At which pressure does Zr (bcc) attain a lattice parameter a of 3.562 Å, within 0.001 Å? EAM calculations in LAMMPS 22 Jul 2025 address this. Runs are available at 0, 0.5, 1 and 1.5 GPa and at no intermediate values.

At 0 GPa, the initial calculation yields 3.576 Å. Physical reasoning sets the next step: pressure usually shortens the lattice parameters. As the value is too high, the search continues at 0.5 GPa and obtains 3.569 Å.

Next comes 1 GPa, the setting closest to the linear estimate of about 1.00 GPa. It gives 3.562 Å. This value is within the tolerance, and the search stops here after three runs.